Goal: find one of 8 crystals of space group I4_1/amd with a maximum zone-centre phonon frequency without LO shift of 627.6 cm⁻¹, within 30.0 cm⁻¹. Candidates are calculated one by one with PBE in VASP. Each candidate's mean atomic mass is already known. It is listed below.

```
candidate,mean atomic mass (u)
Ge,72.63
HfTiO4,48.39
HfSe2,112.14
HfO2,70.16
HfS2,80.87
YGaN2,46.66
ZrTiO4,33.85
Cu2PbO2,73.26
```

The search relies on a rule for crystals of space group I4_1/amd. From earlier results, those with a higher mean atomic mass mostly show a lower maximum zone-centre phonon frequency without LO shift. Candidate 1 is HfSe2, with a result of 199.2 cm⁻¹. This falls short. The next candidate, Ge, has a lower mean atomic mass of 72.63 u. Its result is 160.6 cm⁻¹. The result for Ge does not follow the rule of thumb. So mean atomic mass does not explain everything. The search continues. Since the result is below target, YGaN2 is chosen for its lower mean atomic mass of 46.66 u. It gives 616.5 cm⁻¹. This is the one that was looked for. The search stops after three runs.